Among 11 films that contain sodium, a crystal with an ionisation energy of 8.50 eV is sought, within a tolerance of 0.20 eV. Each candidate is calculated in turn, with HSE06 in VASP. Prior to these calculations, all structures had been relaxed using r2SCAN. For each candidate, the band gap is available from earlier work and is summarised here.

\begin{tabular}{lrrr}
\hline
candidate & crystal structure & film & band gap (eV) \\
\hline
NaSbO3(11-20) & R-3 & 8.0 Å & 3.63 \\
NaIO4(001) & I4\_1/a & 11.7 Å & 4.04 \\
NaBiO3(11-20) & R-3 & 11.2 Å & 2.38 \\
NaCuSe(100) & P4/nmm & 10.1 Å & 1.11 \\
NaYbS2(11-20) & R-3m & 5.8 Å & 2.81 \\
Rb2NaCoF6(110) & Fm-3m & 6.1 Å & 3.98 \\
NaCdSb(010) & Pnma & 11.8 Å & 0.77 \\
NaI(001) & rock salt & 12.8 Å & 4.78 \\
NaH(110) & rock salt & 10.2 Å & 3.85 \\
CsNa2Bi(110) & Heusler & 5.7 Å & 0.42 \\
NaSb(001) & P2\_1/c & 16.4 Å & 1.31 \\
\hline
\end{tabular}

In earlier work on films that contain sodium, crystals with a larger band gap have mostly shown a higher ionisation energy. The next candidate is chosen with this in mind.

1. Starting with NaSbO3(11-20), the result was 8.11 eV.
2. As the value is too low, the search moved to a larger band gap, choosing Rb2NaCoF6(110) (3.98 eV). The calculation gave 8.44 eV.

The result matches the target of 8.50 eV, so this is the crystal that was looked for. The search took two runs.